### Candidates with a given minimum direct gap from crystals that contain lead

For 10 crystals that contain lead, the question is which one has a minimum direct gap of 1.665 eV, give or take 0.070 eV. The minimum direct gap of each candidate is calculated in turn with optB88-vdW in VASP.

Known values of mean atomic mass for all candidates are listed here.

| candidate | structure | mean atomic mass (u) |
|---|---|---|
| CdPbCl4 | P4/mmm | 77 |
| Pb3Te2Se | P-3m1 | 159 |
| PbTiO3 | P4mm | 61 |
| Pb2SeS | P4/mmm | 131 |
| CdPbF4 | P4/mmm | 66 |
| Cs2SnPbCl6 | P4/mmm | 80 |
| Pb2Bi2O7 | Fd-3m | 86 |
| PbZrO3 | cubic perovskite | 69 |
| HgPb2SeS2 | P-3m1 | 126 |
| SnPbO3 | cubic perovskite | 75 |

Among crystals that contain lead, a higher mean atomic mass has mostly gone with a smaller minimum direct gap in earlier results, and the search uses this as a guide. For SnPbO3, the first candidate, the result is 2.224 eV. Since the value is above the target, a candidate with a higher mean atomic mass is chosen: Pb2Bi2O7, at 86 u. Its result is 1.711 eV. This is the crystal that was looked for, so the search ends here.